Search for a target maximum gap near the Fermi level among bismuth-doped crystals

I go through 17 bismuth-doped crystals one by one, calculating the maximum gap near the Fermi level with PBEsol in VASP, until one is within 0.100 eV of 2.839 eV.

Earlier calculations give the following distance to the site's neighbours for the candidates:

```
candidate   crystal structure                                                               defect  mean distance to neighbours (Å)
CdCu2SiSe4                I-4                                           Bi-doped, cell of 32 atoms                             2.82
Ga4As3P                   R3m                                           Bi-doped, cell of 32 atoms                             2.61
MgTe                     Imm2  Bi-doped, +0.5% biaxial strain in the (110) plane, cell of 32 atoms                             2.85
Si4Ge5Sn                   Cm                                           Bi-doped, cell of 30 atoms                             2.73
Si4Ge                    R-3m                                           Bi-doped, cell of 30 atoms                             2.64
Ba2TiSnO6                P4mm                                           Bi-doped, cell of 40 atoms                             2.18
Sr2ZnN2                I4/mmm                                           Bi-doped, cell of 25 atoms                             2.69
Mg2Pt3O8                 R-3m                                           Bi-doped, cell of 26 atoms                             2.34
HgTe                   P3_121                                           Bi-doped, cell of 24 atoms                             2.92
Sr3HfTi2O9              P-3m1                                           Bi-doped, cell of 30 atoms                             2.17
ZnCu2SiSe4                I-4                                           Bi-doped, cell of 32 atoms                             2.72
MoTe2                       –                                    Bi-doped, sheet, cell of 36 atoms                             2.86
Sr2TiO4                I4/mmm                                           Bi-doped, cell of 35 atoms                             2.15
ZrO2                 P4_2/nmc                                           Bi-doped, cell of 24 atoms                             2.20
Cu2HgBr4                I-42m                                           Bi-doped, cell of 35 atoms                             2.80
HfSiO4                  F-43m                                           Bi-doped, cell of 24 atoms                             2.12
Na3Sb                P6_3/mmc                                           Bi-doped, cell of 24 atoms                             3.32
```

In earlier results for bismuth-doped crystals, distances to the site's neighbours and maximum gaps near the Fermi level mostly move in opposite directions, a larger distance to the site's neighbours with a smaller maximum gap near the Fermi level. That guides which candidate I try.

I begin with Bi-doped Sr2ZnN2 and get 0.236 eV.

That is below the target. I move to a smaller distance to the site's neighbours and take Bi-doped HfSiO4 (2.12 Å), which gives 3.925 eV.

The linear estimate from the last two results is a distance to the site's neighbours of roughly 2.29 Å. The closest remaining candidate is Bi-doped Mg2Pt3O8, at 2.34 Å. Result: 1.176 eV.

Linear estimate: a distance to the site's neighbours of about 2.21 Å. Among the remaining crystals Bi-doped ZrO2 comes closest at 2.20 Å. It gives 2.907 eV.

This is the crystal I was looking for, and the search ends after four runs.